### Finding the biaxial strain in the (001) plane that gives Ba2SnPbO6 (P4/mmm) the wanted mean nearest-neighbour distance

The task is to find out at which biaxial strain in the (001) plane the mean nearest-neighbour distance of Ba2SnPbO6 (P4/mmm) equals 2.2464 Å, within 0.0009 Å, using calculations with r2SCAN in VASP 6.6.1. One practical point before we go on: calculations can be done only at -1, -0.5, 0, +0.5 and +1 %.

The calculation at 0 % comes first and gives 2.2549 Å. Our result is too high, so we need to move the setting. We know that stretching a crystal usually moves its atoms apart. That points us to -1 %, which gives 2.2462 Å. This result is within the tolerance, and we are done after two runs. Interpolating between the runs, the value would be exactly 2.2464 Å at about -0.977 %.